We ask at which strain along [1-100] under uniaxial stress the transverse strain of LiTiO2 (R-3m) reaches -0.15 %, within 0.03 %, and answer this with PBEsol calculations in VASP. No settings other than -1.6, -0.8, +0.8 and +1.6 % were considered in the runs.

We begin at -0.8 %, where the calculation yields 0.17 %. The current value is too high, and the physics offers a clear guide here: a crystal that is stretched in one direction usually shrinks across it. Following this, the search turns to +0.8 %, where the value is -0.17 %. The value falls within the tolerance, and the search stops here, having used two runs.